I search 11 crystals of three elements for a formation energy of -1.246 eV/atom, allowing 0.050 eV/atom. One candidate at a time, I compute the formation energy with HSE06 in VASP 6.6.1. I start from the mean nearest-neighbour distances found in earlier calculations, listed here for each candidate.

| candidate | mean nearest-neighbour distance (Å) |
|---|---|
| ScGaN2 (P4/nmm) | 2.0564 |
| Nb6AlIn (Pm-3) | 2.5860 |
| Al6AsN5 (P31m) | 1.9345 |
| HfIrAs (half-Heusler) | 2.6242 |
| RhSbS (P2_13) | 2.4578 |
| Be4Te3Se (P-4m2) | 2.3713 |
| CdSnO3 (R-3) | 2.0860 |
| GaInN2 (R-3m) | 2.1872 |
| Al3As2P (I-4m2) | 2.4186 |
| ZnGeO3 (Amm2) | 1.7954 |
| Mg2HgAs2 (P3m1) | 2.7179 |

Earlier results for crystals of three elements show that those with a larger mean nearest-neighbour distance mostly have a higher formation energy. I use this to choose the next candidate.

I begin with Nb6AlIn and get a formation energy of -0.153 eV/atom.

To bring the value down I need a smaller mean nearest-neighbour distance, so I calculate Al6AsN5 (1.9345 Å) and find -1.227 eV/atom.

This is the crystal I was looking for, found after two runs.